# Matching a wanted band gap within crystals of space group I4/mmm

Which of these 8 crystals of space group I4/mmm has a band gap of 4.652 eV, within 0.100 eV? The band gap is calculated for one candidate at a time with r2SCANh in VASP. The crystal structures were relaxed beforehand with PBEsol. The table below gives the mean atomic mass of each candidate, which is known beforehand.

| candidate | mean atomic mass (u) |
|---|---|
| Sr2SnO4 | 51.1 |
| Sr2TiI2N2 | 72.1 |
| Ba4ZrTiSn2O12 | 55.9 |
| Sr2TiO4 | 41.0 |
| Ba4Zr2SnPbO12 | 62.5 |
| Ba2SrCaZr4O12 | 48.0 |
| Sr2ZrO4 | 47.2 |
| Sr2TiBr2N2 | 58.7 |

For crystals of space group I4/mmm, the mean atomic mass and the band gap have mostly moved in opposite directions in earlier results. So we pick candidates with that in mind. First up is Ba4ZrTiSn2O12, with a band gap of 3.672 eV. That is below the target. A crystal with a lower mean atomic mass should help, so Ba2SrCaZr4O12 (48.0 u) is next, giving 4.628 eV. This is the one. No further candidates are needed.